The target was a volume per atom of 11.302 Å³ for Si5SnC6 (P3m1), within 0.020 Å³, reached by varying the strain along [0001] under uniaxial stress. The calculations used SevenNet-l3i5 in SevenNet 0.13.0. Runs were possible only at -4.5, -3, -1.5 and 0 %.

The first run, at 0 %, gave 11.415 Å³. The last value came out too high. As stretching a crystal usually gives it more volume, the appropriate side was clear, and -1.5 % produced 11.299 Å³. As this lay within the tolerance, the search stopped here, having used two runs. An interpolation between the runs placed an exact value of 11.302 Å³ at about -1.46 %.